A search over thickness of a film with (100) faces for a target band gap of Pb3O4 (Pbam)

We determine the thickness of a film with (100) faces for which the band gap of Pb3O4 (Pbam) equals 1.666 eV within 0.030 eV, and we do so by running r2SCAN calculations in the unnamed plane-wave code. Only the settings 6.8, 10.2, 13.6 and 17 Å are open to us for calculations.

We start at 13.6 Å and obtain 1.593 eV. We are below the target but cannot yet tell which way to go, so we run at 17 Å as well. This gives 1.530 eV. The last step goes in the wrong direction, so we try 10.2 Å, on the other side. This gives 1.687 eV. Since the value is within the tolerance, the search ends.